### The mean nearest-neighbour distance of TiSnF8 (single layer) as a function of biaxial strain in its plane

Using GPAW 26.7.0 with PBE, we search for the biaxial strain in its plane giving TiSnF8 (single layer) a mean nearest-neighbour distance of 1.875 Å, within 0.001 Å. Runs can only be done at -2, -1, 0, +1 and +2 %.

First, at 0 %: 1.888 Å.

So far the result is too high. Given that stretching a crystal usually moves its atoms apart, -2 % is the natural next step, and it gives 1.875 Å. This lies within the tolerance of the target, so the search ends after two runs.